## Adjusting pressure to reach a target lattice parameter c in WMoSe2S2 (P-6m2)

At which pressure does WMoSe2S2 (P-6m2) have a lattice parameter c of 12.07 Å, to within 0.04 Å? Calculations with PBE+D3(BJ) in VASP are used to answer this. We can run the calculations at 0, 2, 4, 6 and 8 GPa, and at no other settings.

The search begins at 0 GPa, which gives 12.41 Å. Our value at this stage is too high, and pressure usually shortens the lattice parameters. The next setting is therefore 4 GPa, with a result of 11.97 Å. The results at 0 GPa and 4 GPa lie on either side of the target. A run at 2 GPa, between them, gives 12.15 Å. The search ends without a setting that meets the tolerance. Results for the neighbouring settings 2 GPa and 4 GPa bracket 12.07 Å, yet both miss it. Closest is 2 GPa, with 12.15 Å, and linear interpolation places the target near 2.9 GPa.